This search looked for the strain along [100] under uniaxial stress that gave SiGe3 (P-4m2) a density of 4.508 g/cm³, within 0.004 g/cm³. The density was calculated with PET-OMat-S, using UPET. Calculations could be done only for the settings -1.5, -0.75, 0, +0.75 and +1.5 %, and no values between or beyond these were available.

The first run, at 0 %, gave 4.465 g/cm³.

At this point the value was too low. From physics, stretching a crystal usually lowers its density. Following this, -1.5 % was run next and gave 4.508 g/cm³.

This was close enough to 4.508 g/cm³: -1.5 % gave 4.508 g/cm³, and the search was finished after two runs.